**On the strain along [0001] under uniaxial stress at which Cu6Hg3As4S12 (R3) attains a set minimum direct gap**

For Cu6Hg3As4S12 (R3), the strain along [0001] under uniaxial stress is varied until the minimum direct gap equals 0.287 eV within 0.005 eV. All runs use LDA in CP2K. Structures were relaxed beforehand with PBEsol, not with the method used here. Runs are restricted to the settings -1.5, 0, +1.5 and +3 %.

A first run at 0 % gives 0.322 eV. This is too high. With one run, the direction is not yet known, so a second run is made at +1.5 %, giving 0.287 eV. With this, the target of 0.287 eV is matched within the tolerance. The search ends here.